## Pressure required for a given maximum zone-centre phonon frequency without LO shift of YAl2 (cubic Laves)

The target is a maximum zone-centre phonon frequency without LO shift of 401 cm⁻¹ ± 1 cm⁻¹ for YAl2 (cubic Laves). The pressure is varied, and each setting is evaluated with r2SCAN in GPAW. The runs are restricted to the settings 0, 0.5, 1 and 2 GPa.

At 0 GPa, the first calculation yielded 393 cm⁻¹.

A value that was too low was obtained with the first run, which used an extreme setting. Settings on one side only are left to be tried. 1 GPa was run next and yielded 401 cm⁻¹.

This lies within the tolerance, and the search was completed.